This section identifies which of 9 crystals that contain cobalt reaches an elastic constant C11 of 299 GPa to within 7 GPa. Each candidate is calculated in turn with LDA in the unnamed code. For each candidate, the formation energy from earlier calculations is given below.

```
candidate           formation energy (eV/atom)
CaCoNiSi2 (I-4m2)                       −0.717
Sc2GaCo (P4/mmm)                        −0.555
MnCoRhGe (F-43m)                        −0.230
Al3Co (P4/mmm)                          −0.308
LaCo2Ge (R-3m)                          −0.432
ZnCo6GeC2 (P4/mmm)                      −0.128
CoPt7 (Fm-3m)                           −0.013
Mn4Co3Ni (P4/mmm)                        0.144
FeCo2Ni (P4/mmm)                        −0.011
```

For crystals that contain cobalt, earlier results indicate that the elastic constant C11 is mostly higher where the formation energy is higher. This trend guides the search. The calculation begins with Sc2GaCo and yields 158 GPa. The value is too low. We therefore turn to MnCoRhGe, whose formation energy is higher at −0.230 eV/atom, and obtain 299 GPa. It is the crystal that was looked for, and the search ends here.